The task is to pick from 12 crystals that contain calcium one whose density is 5.4 g/cm³, to within 0.1 g/cm³. I run MACE-MPA-0+D3(BJ) calculations in MACE 0.3.16 for one candidate after another.

The table lists the mean atomic mass, which I already have for all candidates.

```
candidate,structure,mean atomic mass (u)
BaCaTi2O6,P4/mmm,36.9
Ca2TiSnO6,P4mm,34.3
Ca4Sb2O,I4/mmm,60.0
SrCaLi8B4O12,P2/m,16.1
Ca3H2I4,I4/mmm,70.0
SrCaO4,C2/m,31.9
CaAsTe3,R-3,99.6
Ca2TaBiO6,Amm2,56.6
K2CaC2O6,R-3m,21.7
SrCa2O3,Immm,36.0
Ca2ZrTiO6,Amm2,31.5
Ca3MnO4,C2/m,29.9
```

Earlier results for crystals that contain calcium show that those with a higher mean atomic mass mostly have a higher density. I use this to choose the next candidate. I start with Ca3MnO4, whose density comes out as 3.8 g/cm³. To bring the value up I need a higher mean atomic mass, so I calculate Ca3H2I4 (70.0 u) and find 3.1 g/cm³. The result for Ca3H2I4 moved away from the target, against the rule of thumb. So the mean atomic mass is not all that counts, and I continue the search. To bring the value up I need a higher mean atomic mass, so I calculate CaAsTe3 (99.6 u) and find 5.3 g/cm³. This is the crystal I was looking for, found after three runs.